# Dependence of the basal-plane Drude plasma energy of CoSn (P6/mmm) on pressure, with a search for a set value

For CoSn (P6/mmm), the pressure is sought at which the basal-plane Drude plasma energy comes to 2.00 eV, with a tolerance of 0.01 eV. Each run uses PBEsol as implemented in VASP 6.6.1. The available runs are restricted to the settings 0, 5, 10 and 20 GPa.

The first run, at 0 GPa, gives 1.85 eV. Because the initial run was made at the extreme setting and its value was too low, the search could continue in one direction only. At 5 GPa the value is 1.92 eV. A linear estimate from the last two runs places the target near 10.7 GPa. The closest setting available, 10 GPa, yields 2.00 eV. The result agrees with the target of 2.00 eV within the tolerance, so no further run is needed.